### Searching among crystals that contain zinc for a chosen minimum direct gap

To find which of 9 crystals that contain zinc reaches a minimum direct gap of 1.19 eV within 0.08 eV, candidates are calculated in turn with PBEsol in Quantum ESPRESSO 7.5.

The mean atomic mass of each candidate is known beforehand and appears in the table below.

```json
[
  {"candidate": "LiZnPO4 (I-4)", "mean atomic mass (u)": 23.90},
  {"candidate": "MgZnHgTe3 (Imm2)", "mean atomic mass (u)": 112.18},
  {"candidate": "Zn2Ga2O5 (P6_3/mmc)", "mean atomic mass (u)": 38.91},
  {"candidate": "CdZnS2 (Pm)", "mean atomic mass (u)": 60.48},
  {"candidate": "ZrZnN2 (P3m1)", "mean atomic mass (u)": 46.15},
  {"candidate": "CaZn2N2 (P-3m1)", "mean atomic mass (u)": 39.77},
  {"candidate": "Mg3ZnSe4 (P-43m)", "mean atomic mass (u)": 56.77},
  {"candidate": "ZnCd4Te4Se (R3m)", "mean atomic mass (u)": 110.44},
  {"candidate": "MgZn7O8 (Cm)", "mean atomic mass (u)": 38.12}
]
```

The search is guided by a trend seen in earlier results for crystals that contain zinc, where a higher mean atomic mass mostly comes with a smaller minimum direct gap.

We begin with Mg3ZnSe4, for which the calculation gives 2.08 eV.

The value is above the target. The next candidate therefore has a higher mean atomic mass: CdZnS2, at 60.48 u, gives 1.24 eV.

This is the crystal the search was looking for, so no further candidates need to be checked.